### Crystals of space group P4mm: a search by volume per atom

Among 12 crystals of space group P4mm, which one has a volume per atom of 21.59 Å³, within 0.70 Å³? Calculations with PBE in the unnamed code check one candidate at a time. Each candidate's mean atomic mass is known in advance. It is given below.

\begin{tabular}{lr}
\hline
candidate & mean atomic mass (u) \\
\hline
AlFe3B & 41.1 \\
ScHf2O2 & 86.8 \\
Nb3ReTe & 118.5 \\
Ga2PdTe2 & 100.2 \\
MoH5 & 16.8 \\
MgIr4C3 & 103.7 \\
BiTe3O & 121.6 \\
Nb3MoTe2 & 105.0 \\
Ti3Mo2Te3 & 89.8 \\
Ba5HfO2 & 112.1 \\
Mn2Te3S & 87.5 \\
Mo2H5 & 28.1 \\
\hline
\end{tabular}

Among crystals of space group P4mm, earlier results link mean atomic mass and volume per atom. A higher mean atomic mass mostly means a larger volume per atom. We pick candidates on that basis.

Start with ScHf2O2. The result is 17.20 Å³.

That is too low. So a crystal with a higher mean atomic mass is next: Nb3MoTe2, with 105.0 u. It gives 22.06 Å³.

This crystal fits. The search stops here.